The goal is the biaxial strain in the (001) plane at which NaBiBr2F2 (P4mm) has a band gap of 1.54 eV, to within 0.01 eV. Each run uses PBEsol in SIESTA. The available settings are -1, 0, +1 and +2 %. No others can be computed.

Start at 0 %. This gives 1.51 eV.
That is too low. One run does not show which way to go, so we try -1 %. This gives 1.46 eV.
A linear estimate from the last two points gives about +0.6 %. We run the closest available setting, +1 %, and get 1.54 eV.
The target is 1.54 eV, and this result lies within the tolerance. We stop here.